A density of 5.02 g/cm³, within 0.20 g/cm³, is looked for among 14 crystals that contain oxygen. Candidates are calculated singly with MACE-MPA-0 in MACE 0.3.16. Known values of mean atomic mass for all candidates are given in the following table.

| candidate | structure | mean atomic mass (u) |
|---|---|---|
| Nb2O5 | C2/c | 37.97 |
| W3MoO12 | P4 | 52.47 |
| CaZnO2 | R3m | 34.36 |
| LiNbO3 | R-3 | 29.57 |
| ZnCu2O3 | Pmmn | 40.08 |
| Mg3Zn2O5 | Immm | 28.37 |
| Hf3N2O3 | Cmc2_1 | 76.44 |
| BaCaRu2O6 | P4/mmm | 47.55 |
| ZrSi2GeO8 | Imm2 | 29.00 |
| TaAgO3 | R-3c | 67.36 |
| FePO4 | Cmcm | 25.14 |
| HfZn4SnO8 | F-43m | 49.05 |
| LiHf2AlO6 | P4/mmm | 48.69 |
| TiSnPb2O6 | P2_1/c | 67.70 |

Among crystals that contain oxygen, a higher mean atomic mass has mostly been found together with a higher density in earlier results. The choice of the next candidate was guided by this.

TaAgO3 is calculated first, and its density comes out as 8.95 g/cm³. Too high a value is found, so the search moves to a lower mean atomic mass. For LiNbO3, with 29.57 u, 4.18 g/cm³ is obtained. Fitting a straight line to the last two results gives a mean atomic mass of about 36.22 u. So Nb2O5 is next, at 37.97 u. Its result is 4.91 g/cm³. Since the result lies within the tolerance of the target, the search among the crystals is ended here, after three runs.